**Biaxial strain in the (001) plane as a control on the volume per atom of MoB (Cmcm)**

We ask at which biaxial strain in the (001) plane the volume per atom of MoB (Cmcm) reaches 10.59 Å³, within 0.02 Å³, and answer with MACE-MPA-0 calculations in MACE 0.3.16. Runs are available at -1.6, -0.8, 0, +0.8 and +1.6 % and at no other setting.

The search begins at 0 %, which gives 10.39 Å³. With the value too low, the study turns to the side that the physics favours, because stretching a crystal usually gives it more volume. It runs +0.8 % and obtains 10.50 Å³. From the last two runs, a linear estimate puts the target at about +1.45 %. The run at +1.6 %, the nearest available setting, returns 10.60 Å³. This is within the tolerance, so the search ends.